Selecting from crystals that contain lithium by their maximum zone-centre phonon frequency without LO shift

Among 12 crystals that contain lithium, which one reaches a maximum zone-centre phonon frequency without LO shift of 384 cm⁻¹ within 20 cm⁻¹? The maximum zone-centre phonon frequency without LO shift is calculated for a single candidate at a time, using PBEsol in the unnamed code.

For each candidate, the volume per atom is available from previous calculations and is listed below.

| candidate | structure | volume per atom (Å³) |
|---|---|---|
| LiNbSe3 | R3c | 21.483 |
| LiIO3 | P6_3 | 12.904 |
| LiNbO3 | R3c | 10.521 |
| LiYRhSb | F-43m | 17.659 |
| Li2SnF6 | P321 | 11.544 |
| LiAlO2 | P4_12_12 | 10.457 |
| Li2GeF6 | P321 | 10.528 |
| LiScRhSb | F-43m | 16.078 |
| Li2PbF6 | P321 | 12.078 |
| LiTaO3 | R3c | 10.502 |
| Li2SiF6 | P321 | 9.873 |
| Li2HfF6 | P-31m | 10.992 |

To choose the next candidate, we rely on a trend seen in earlier results for crystals that contain lithium: a larger volume per atom mostly comes with a lower maximum zone-centre phonon frequency without LO shift.

Our first choice is Li2HfF6. Its maximum zone-centre phonon frequency without LO shift is 580 cm⁻¹. Too high, so we move to a larger volume per atom and try LiIO3 (12.904 Å³). Its result is 777 cm⁻¹. The rule of thumb fails for LiIO3, whose result lies further from the target. So the volume per atom is not all that counts. We continue. To bring the result down, we choose LiNbSe3, whose volume per atom is larger at 21.483 Å³. The calculation gives 322 cm⁻¹. The result is below the target, so we pick a crystal with a smaller volume per atom. LiYRhSb, at 17.659 Å³, gives 344 cm⁻¹. Since this falls short, the next candidate should have a smaller volume per atom. We take LiScRhSb, with 16.078 Å³, and get 379 cm⁻¹. With this result inside the tolerance, the search has found its crystal after five runs.